**Surface energy screening across films with (10-10) faces**

Which of these 13 films with (10-10) faces reaches a surface energy of 0.472 J/m², to within 0.080 J/m²? Candidates were calculated one by one, PET-OMat-S in UPET. Known mean nearest-neighbour distances from earlier calculations, per candidate:

```
candidate        crystal structure    film  mean nearest-neighbour distance (Å)
Nb6C5N(10-10)                P-31m  13.8 Å                                2.178
ScInN2(10-10)                 R-3m   5.6 Å                                2.100
MgS(10-10)                  P6_3mc   6.9 Å                                2.387
SiC(10-10)               NiAs type   7.4 Å                                1.986
BP(10-10)                 wurtzite   5.5 Å                                1.891
InP(10-10)                wurtzite   7.3 Å                                2.526
Sc2GaN3(10-10)               P-3m1   5.5 Å                                1.967
FeCo2Si6(10-10)              P-3m1   9.8 Å                                2.293
InAs(10-10)               wurtzite   7.4 Å                                2.635
Nb2CN(10-10)                  R-3m   5.4 Å                                2.052
TiCrSb2(10-10)               P-3m1  10.5 Å                                2.729
HfTi2N3(10-10)               P-3m1   5.3 Å                                1.966
CuPt(10-10)                   R-3m   5.5 Å                                2.583
```

For films with (10-10) faces, previous results show a trend: larger mean nearest-neighbour distance, mostly lower surface energy. The choice of candidates follows it.

I started with Sc2GaN3(10-10). Result: 1.772 J/m².

Above target, so the next candidate has a larger mean nearest-neighbour distance: MgS(10-10) at 2.387 Å. It gives 0.578 J/m².

Too high. Moving to a larger mean nearest-neighbour distance, I ran InP(10-10) (mean nearest-neighbour distance 2.526 Å) and got 0.500 J/m².

That is close enough to 0.472 J/m² to be within the tolerance, so this crystal is the one sought.